Which of 12 crystals of two elements has a Debye temperature of 303.16 K, within 20.00 K? I calculate the Debye temperature candidate by candidate with PBEsol in VASP. The mean atomic mass is already known for each candidate:

| candidate | structure | mean atomic mass (u) |
|---|---|---|
| TaNb | P4/nmm | 136.93 |
| SnSb | rock salt | 120.23 |
| Al2Pt | antifluorite | 83.01 |
| Al2Pd | antifluorite | 53.46 |
| MoO2 | Fd-3m | 42.65 |
| TiAl2 | Cmcm | 33.94 |
| Ni3Ge2 | P-6m2 | 64.27 |
| Cs2Te3 | Cmc2_1 | 129.72 |
| Al2Ru | I4/mmm | 51.68 |
| Si7Sn | P-43m | 39.41 |
| SrHg2 | P6/mmm | 162.93 |
| ZnSe | rock salt | 72.18 |

Guide for the search: among crystals of two elements, earlier results show that a higher mean atomic mass mostly comes with a lower Debye temperature. For the first candidate, SnSb, the result is 218.97 K. Too low. The next candidate has a lower mean atomic mass: Al2Pt (83.01 u). The result is 297.04 K. This is the crystal sought. The search is complete.